The aim was a lattice parameter a of 7.6054 Å for Cu3AsSe3S (R3m), within 0.0050 Å, by varying the pressure. Calculations used LDA in VASP. Only 0, 1, 2 and 4 GPa are available as settings for the runs.

At 0 GPa, the result is 7.6579 Å. The current result is too high. Because pressure usually shortens the lattice parameters, the search moved to 1 GPa, which gave 7.6311 Å. A straight line through the last two runs points to about 2.0 GPa. The run at 2 GPa, the nearest setting, gives 7.6060 Å. This is within the tolerance, and the search ends.